Which pressure brings the lattice parameter c of Cd4Te2SeS (Pm) to 7.46 Å? We accept anything within 0.01 Å. To find out, we run LDA in CP2K. Nothing between the listed points is computed. The available settings are 0, 1, 2 and 4 GPa.

The first run is at 4 GPa. It gives 7.37 Å.

Right now we are too low. From physics, pressure usually shortens the lattice parameters. So the next run should use 2 GPa. That run gives 7.46 Å.

This is close enough. The run at 2 GPa gives 7.46 Å. The search needed two runs.